# Finding a chosen minimum direct gap among crystals that contain silicon

The target is a minimum direct gap of 0.66 eV, within 0.07 eV. There are 10 crystals that contain silicon to choose from. Candidates are calculated one by one, using r2SCAN in VASP. Earlier calculations give the volume per atom of each candidate. The table lists them.

\begin{tabular}{lrr}
\hline
candidate & structure & volume per atom (Å³) \\
\hline
CaAlSiH & P3m1 & 17.5 \\
Si5Ge & I-4m2 & 20.5 \\
W2SiGeO8 & Imm2 & 9.9 \\
LuSiO & R-3m & 16.3 \\
Si2GeSnSe8 & P3 & 37.1 \\
Hf3SiGe2N8 & Pm & 14.1 \\
TiSiGe2O8 & Cmmm & 9.2 \\
Si5Ge3 & P-43m & 21.0 \\
ZnCuAgSiS4 & I-4 & 19.3 \\
Si3Ge & P-4m2 & 20.7 \\
\hline
\end{tabular}

The choice is guided by earlier results. In crystals that contain silicon, the volume per atom and the minimum direct gap mostly move in opposite directions. A larger volume per atom points to a smaller minimum direct gap.

The search begins with Si2GeSnSe8. The minimum direct gap is 0.37 eV. The value falls short. So the search moves to a smaller volume per atom. Next is Si5Ge3, with 21.0 Å³. It yields 0.70 eV. That is close enough to 0.66 eV. So this crystal is the answer. It took two runs.